Here the aim is to adjust the pressure until the lattice parameter a of TiNi2WSi4 (P2/m) comes within 0.008 Å of 4.409 Å. Each run is a calculation with PBE in VASP. Only the settings 0, 2, 4 and 8 GPa are available for the calculations.

To begin with, we try 0 GPa, and the result is 4.565 Å. Our result is too high, and we use what is known to decide the next step. As pressure usually shortens the lattice parameters, the appropriate setting is 2 GPa. With it we obtain 4.524 Å. Assuming a straight line through the two most recent points, we expect the target at about 7.6 GPa. The run at 8 GPa, the nearest available setting, gives 4.407 Å. Since this value is close enough to the target of 4.409 Å, the search is complete. It took three runs.